Searching over the share of V replaced by Nb for a wanted density in HfV3O8 (Pmmm)

The target for HfV3O8 (Pmmm) is a density of 6.8 g/cm³, within 0.1 g/cm³. The setting to find is the share of V replaced by Nb, and PBEsol calculations in VASP are used for it. Only a fixed set of settings can be run here: 0, 33.3, 66.7 and 100 %.

We start at 33.3 % and get 6.4 g/cm³. That falls short of the target. A second run at 66.7 % should show the direction, and it gives 6.5 g/cm³.

Closer, but not there yet. We continue to 100 % and get 6.8 g/cm³. That matches 6.8 g/cm³ within the tolerance, so no more runs are needed.